The strain along [110] under uniaxial stress at which SiGe (zinc blende) reaches a target band gap

The aim is to find the strain along [110] under uniaxial stress that gives SiGe (zinc blende) a band gap of 0.402 eV, to within 0.010 eV. We run calculations with WC in GPAW to find it. Only the following settings are possible for the runs: 0, +0.75, +1.5 and +2.25 %.

At 0 %, the first run gives 0.471 eV. The search started at one end of the range, and the result was too high. That leaves only the settings on one side. I chose +0.75 % for the next run. The result was 0.405 eV. This result is within the tolerance. The search took two runs in total.